This section determines the strain along [100] under uniaxial stress at which the minimum direct gap of AlB6Sb7 (Cm) reaches 0.23 eV, within 0.01 eV. The question is answered by calculations with LDA in CP2K 2026.2. Structural relaxation preceded these calculations and was performed with PBE. Calculations can be performed only at the following settings: -2.4, -1.2, 0 and +1.2 %.

The first run, at 0 %, gives 0.37 eV.

As the value is too high and the direction of change is not yet known, a second run at +1.2 % is performed, with a result of 0.43 eV.

According to a linear estimate from the last two runs, the target lies at about -2.8 %. The calculation is carried out at -2.4 %, the nearest available setting, and produces 0.23 eV.

This agrees with the target within the tolerance, so no further calculation is required.